At what pressure does the volume per atom of Fe3Si (Fm-3m) reach 9.95 Å³, to within 0.04 Å³? In this example we answer that question with PBEsol calculations in GPAW. Only the following settings are available for the runs: 0, 5, 10 and 20 GPa.

A first run at 0 GPa returns 10.70 Å³. At the moment the value is too high. It helps to recall that pressure lowers the volume per atom. Following this, we choose 5 GPa, and the result is 10.48 Å³. Fitting a straight line to the last two runs puts the target at about 17.0 GPa. Running at the nearest available setting, 20 GPa, we obtain 9.94 Å³. This is near enough to 9.95 Å³, so we stop after three runs.